At which biaxial strain in the (11-20) plane does the minimum optical phonon frequency of Li (hcp) come to 108.7 cm⁻¹, within 1.0 cm⁻¹? I tried to answer this with MEAM calculations in LAMMPS 22 Jul 2025. Only the following settings could be computed: 0, +1.2, +2.4 and +3.6 %.

My first run, at +3.6 %, gives 101.0 cm⁻¹. Because I had started at an extreme setting and fallen short, there was only one direction left to go. I moved to +1.2 % and obtained 118.4 cm⁻¹. A straight line through the last two runs reaches the target at about +2.5 %. The nearest setting available is +2.4 %, and it gives 109.2 cm⁻¹. That result lies within the tolerance, so three runs were all it took.

Here is the full record of those runs, in the order they were made.

| strain (%) | min. optical phonon at Γ (cm⁻¹) |
|---|---|
| 3.6 | 101.0 |
| 1.2 | 118.4 |
| 2.4 | 109.2 |